**Screening crystals of the CdI2 type for a target Fermi velocity**

Search among 15 crystals of the CdI2 type for a Fermi velocity of 8.620 ×10⁵ m/s, within 0.300 ×10⁵ m/s. Method: PBE in SIESTA, one candidate per run. Earlier calculations give the following values of mean nearest-neighbour distance for the candidates.

| candidate | mean nearest-neighbour distance (Å) |
|---|---|
| Ag2O | 2.3389 |
| CoCu2 | 2.5146 |
| TaMo2 | 2.7637 |
| Pd2Pt | 2.7772 |
| Ta2N | 2.1861 |
| Al2Ga | 2.8746 |
| IrTe2 | 2.7047 |
| Cu2Ir | 2.5823 |
| PtBi2 | 2.8204 |
| Al2Tl | 2.9658 |
| Nb2N | 2.1776 |
| Ta2C | 2.1966 |
| W2N | 2.1879 |
| Cu2Pt | 2.5861 |
| V2N | 2.0039 |

For crystals of the CdI2 type, earlier results indicate that mean nearest-neighbour distances and Fermi velocities mostly rise together. Candidates are chosen accordingly.

Starting with Nb2N, the calculation gives 6.020 ×10⁵ m/s.

Below target. CoCu2, whose mean nearest-neighbour distance is larger at 2.5146 Å, gives 4.030 ×10⁵ m/s.

The value for CoCu2 departs from the target, against expectation from mean nearest-neighbour distance. Other factors matter. The search continues. To raise the value, Al2Tl (mean nearest-neighbour distance 2.9658 Å, so larger) is tried: 11.524 ×10⁵ m/s.

By a linear estimate from the last two results, the target lies at about 2.7910 Å in mean nearest-neighbour distance. Next is Pd2Pt (2.7772 Å): 2.891 ×10⁵ m/s.

Linear estimate: target at mean nearest-neighbour distance ≈ 2.9024 Å. The closest remaining candidate, Al2Ga at 2.8746 Å, gives 13.683 ×10⁵ m/s.

A straight line through the last two results puts the target at a mean nearest-neighbour distance of about 2.8289 Å. Nearest among those left: PtBi2 (2.8204 Å), giving 8.428 ×10⁵ m/s.

This is the crystal that was sought. The search ends.